To find the share of Ge replaced by Si at which Ge (diamond) has a Debye temperature of 603 K (within 10 K), calculations were run with PET-MAD-S 1.6 using UPET 0.3.1. Within this data set, results can only be looked up at 0, 37.5, 50, 87.5 and 100 %.

The first setting tried is 87.5 %, and the result is 537 K.

Since the value is too low and the direction is not yet known, a second run is made at 100 %. The result is 597 K.

The result is within the tolerance, so the search stops here.